Among 10 crystals of space group I4mm that contain ruthenium, we look for an elastic constant C44 of 110 GPa within 3 GPa, running MACE-MPA-0 calculations in MACE for one candidate at a time.

Earlier calculations provide the volume per atom of each candidate, listed below.

```
candidate   volume per atom (Å³)
CoPtRuSi6                  14.73
Co3IrRu                    12.42
CaRu2AsP                   17.34
Al2NiAgRu                  14.33
EuGaRu2As                  19.04
Ti2Cu3RuW2                 14.36
CoNiRuSi6                  13.82
CoCuRu                     12.26
Al2NiPtRu                  13.70
AlCoRu                     12.47
```

The search relies on earlier results for crystals of space group I4mm that contain ruthenium, in which a larger volume per atom mostly comes with a lower elastic constant C44.

For EuGaRu2As, the first candidate, we get 44 GPa. The result is too low, so we move to a crystal with a smaller volume per atom: CoPtRuSi6, with 14.73 Å³. It gives 47 GPa. To bring the value up, we take CoCuRu, a crystal with a smaller volume per atom of 12.26 Å³. The result is 109 GPa. The result identifies this crystal as the one sought, which completes the search.